Finding the biaxial strain in the (0001) plane that gives RuBiO3 (R3c) the wanted mean nearest-neighbour distance

Goal: find the biaxial strain in the (0001) plane at which RuBiO3 (R3c) has a mean nearest-neighbour distance of 2.16 Å, give or take 0.01 Å. Method: PBE in VASP. Calculations were possible at -1.5, 0, +1.5 and +3 %, and at no other settings.

First run at 0 %: 2.13 Å. Stretching a crystal usually moves its atoms apart. Given that the value is too low, +1.5 % is the sensible next setting, and it gives 2.14 Å. Good direction, too small a step. At +3 % the result is 2.16 Å. That meets the target of 2.16 Å within the tolerance. The search is finished.